The aim of this series of runs is to find the strain along [0001] under uniaxial stress at which the volume per atom of AlGa3Sb4 (R3m) reaches 30.44 Å³, within 0.04 Å³. Each run is a PBE calculation in VASP. Because runs are possible only at -2, -1, 0, +1 and +2 %, any setting outside this list lies beyond what the data set can address.

The search begins at 0 %, where the result is 30.08 Å³.

The value so far was too low, and since stretching a crystal usually gives it more volume, the search moved to +2 %, which gave 30.45 Å³.

The result falls within the tolerance around the target 30.44 Å³, which ended the search after two runs.

By interpolation between the calculated points, the value would be exactly 30.44 Å³ at about +1.95 %.